Which biaxial strain in the (110) plane brings the volume per atom of LiNiO2 (P4/mmm) to 7.84 Å³, within 0.01 Å³? Calculations with PBEsol, carried out in VASP 6.6.1, settle this. The available runs are limited to -0.75, 0, +0.75 and +1.5 %.

The search starts at +0.75 %, where the value is 7.77 Å³. The current value is too low. Since stretching a crystal usually gives it more volume, the setting should move accordingly. The next run uses +1.5 %. Its value is 7.84 Å³. This meets the target of 7.84 Å³ within the tolerance. The search stops after two runs.